**The biaxial strain in the (001) plane that gives Al4GaP5 (I-4m2) a chosen mean nearest-neighbour distance**

At what biaxial strain in the (001) plane does Al4GaP5 (I-4m2) have a mean nearest-neighbour distance of 2.3746 Å, within 0.0008 Å? AM05 runs in SIESTA are used to find out. The available settings are -1, -0.5, 0, +0.5 and +1 %, and nothing in between can be run.

Starting at -1 % yields 2.3668 Å.

The value so far is too low. Since stretching a crystal usually moves its atoms apart, the next setting is 0 %. It gives 2.3748 Å. This lies within the tolerance. Done in two runs.